Question: at which biaxial strain in the (110) plane does the density of TaNbC2 (P4/mmm) reach 11.563 g/cm³, within 0.030 g/cm³? We answer this with PBEsol calculations in VASP. Runs are only possible at -1.5, -0.75, 0, +0.75 and +1.5 %.

At 0 %, the first calculation gives 11.259 g/cm³. So far the result is too low. From physics, stretching a crystal usually lowers its density. The next setting is chosen on the side this points to. -1.5 % gives 11.551 g/cm³. This matches 11.563 g/cm³ within the tolerance. No further runs are needed.